Screening crystals of three elements for a chosen effective hole mass

Which of these 11 crystals of three elements has an effective hole mass of 0.68 mₑ? We accept anything within 0.08 mₑ and check candidates one by one with mBJ calculations in VASP 6.6.1. The crystal structures were relaxed beforehand with PBEsol, and these calculations start from those structures.

Here is the minimum direct gap for each candidate, known from earlier calculations:

```json
[
  {"candidate": "HfSO (P2_13)", "minimum direct gap (eV)": 4.701},
  {"candidate": "K2SnSe3 (P-1)", "minimum direct gap (eV)": 2.646},
  {"candidate": "In3SbP2 (I-4m2)", "minimum direct gap (eV)": 0.732},
  {"candidate": "GeSnO4 (Pmn2_1)", "minimum direct gap (eV)": 2.752},
  {"candidate": "HfSiO4 (I-4m2)", "minimum direct gap (eV)": 5.530},
  {"candidate": "HfGe3O8 (C2/m)", "minimum direct gap (eV)": 3.810},
  {"candidate": "Pb2OF5 (C2/m)", "minimum direct gap (eV)": 2.189},
  {"candidate": "HfSiC2 (P6_3mc)", "minimum direct gap (eV)": 1.767},
  {"candidate": "YAlN2 (P-4m2)", "minimum direct gap (eV)": 3.207},
  {"candidate": "SnC2O6 (C2)", "minimum direct gap (eV)": 5.028},
  {"candidate": "Ga2InP3 (R3)", "minimum direct gap (eV)": 1.940}
]
```

Earlier results give a useful rule for crystals of three elements: where the minimum direct gap is larger, the effective hole mass is mostly larger as well. We let this guide the choice.

We start with Pb2OF5, and its effective hole mass comes out as 1.60 mₑ.

The result exceeds the target. The next choice, In3SbP2, has a smaller minimum direct gap of 0.732 eV and gives 0.17 mₑ.

A straight line through the two latest results crosses the target at a minimum direct gap of about 1.252 eV. So we pick HfSiC2, with 1.767 eV, and get 0.63 mₑ.

That settles it: this is the crystal we were looking for, found after three runs.